Using LAMMPS with rigid-ion Morse, runs at several settings were made to find the biaxial strain in the (10-10) plane at which the volume per atom of ScAlO3 (R32) is 10.097 Å³, within 0.020 Å³. Only the settings -1.5, -0.75, 0, +0.75 and +1.5 % were available for the runs.

At -1.5 %, the first calculation gives 9.932 Å³. Physics gives a clear hint here: stretching a crystal usually gives it more volume. With the value too low, the next setting to try was 0 %, and it produced 10.099 Å³. That is within the tolerance, so this run concluded the search. From interpolation between the runs, the setting that gives exactly 10.097 Å³ is about -0.018 %.